The biaxial strain in the (001) plane that gives HfSi2SnO8 (I-4m2) a chosen volume per atom

Runs with PBEsol in Quantum ESPRESSO 7.5 search for the biaxial strain in the (001) plane that brings the volume per atom of HfSi2SnO8 (I-4m2) to 10.352 Å³, within 0.020 Å³. Runs are possible only at -3.6, -2.4, -1.2 and 0 %.

A first calculation at 0 % returns 10.695 Å³.

So far the result is too high, and stretching a crystal usually gives it more volume. That points to −1.2 %, which gives 10.524 Å³.

The last two results, joined by a straight line, point to about −2.4 %. At −2.4 %, the closest setting, the value is 10.361 Å³.

This lies within the tolerance. Done in three runs.